Using PBE in VASP 6.6.1, we go through 16 crystals that contain sulfur one by one, looking for a density of 5.051 g/cm³ within 0.100 g/cm³.

We already have the mean atomic mass for all candidates, as listed below.

```
candidate         structure  mean atomic mass (u)
SnS3             Cu3Au type                    54
Ge3S4                 P-43m                    49
Zn2Be3Cd2Hg3S10          P1                    65
PtS2               P4_2/nnm                    86
Hf2SnS3               P-6m2                    95
InReS4               P4/mmm                    72
Be2CdS               P6/mmm                    41
Sn3Se2S                Cmcm                    91
In2SiS                 Pbam                    72
In2SiS                 P2_1                    72
V2S                   Pn-3m                    45
Zn5Se2S3                 Cm                    58
PtSeS4                P-6m2                    67
CdS2O2               I4/mmm                    42
SnPb3S4                Cmmm                   109
Mg3Cd2S5             I4/mmm                    46
```

Earlier results for crystals that contain sulfur show that those with a higher mean atomic mass mostly have a higher density, which helps choose where to look next.

Our first calculation is for Mg3Cd2S5 and gives 3.973 g/cm³. Too low a value calls for a higher mean atomic mass. The candidate Zn2Be3Cd2Hg3S10, with 65 u, is calculated next and gives 5.120 g/cm³. So this is the one, and no further candidates need checking.